**Setting the volume per atom of Li (bcc) through the isotropic strain**

The question is at which isotropic strain the volume per atom of Li (bcc) reaches 21.5 Å³, within 0.1 Å³. I answer it with PBEsol calculations in the unnamed plane-wave code. The available runs cover -3, -2.5, -2, -1.5, -1, 0, +0.5, +1, +1.5, +2, +2.5 and +3 %, with nothing in between.

My first run is at +0.5 %. It gives 20.6 Å³. At this point the result is too low, and a stretched lattice has more volume per atom. That points to +3 %, and the run there gives 22.1 Å³. A straight line through the last two runs reaches the target at about +2.00 %. The nearest setting available is +2 %, and it gives 21.5 Å³. This lies within the tolerance, so I stop the search.

The table below lists all the runs I describe above, in the order I ran them.

```
strain (%)  volume per atom (Å³)
0.5                         20.6
3                           22.1
2                           21.5
```